Among 10 sheets that contain hafnium, one is sought whose minimum direct gap equals 2.0 eV to within 0.1 eV. Calculations with PBE in SIESTA are made for a single candidate at a time. Earlier calculations give the following values of mean nearest-neighbour distance for the candidates.

```
candidate,mean nearest-neighbour distance (Å)
Hf3Se5S,2.6461
Hf4SeS7,2.5629
HfTeS,2.6723
HfPtSe2S2,2.5221
Hf2BrN2Cl,2.3635
Zr2HfTeSe5,2.7223
Hf4P2Se3SCl2,2.5763
Hf4P2TeSe3Cl2,2.6065
HfS2,2.5580
HfSeS,2.6014
```

Earlier results for sheets that contain hafnium show that those with a larger mean nearest-neighbour distance mostly have a smaller minimum direct gap, and this guides the choice of candidates.

Starting with HfTeS gives a minimum direct gap of 0.7 eV. With the value below the target, a candidate with a smaller mean nearest-neighbour distance is needed, and HfS2 (2.5580 Å) gives 2.0 eV. With this the search is complete after two runs: this is the crystal required.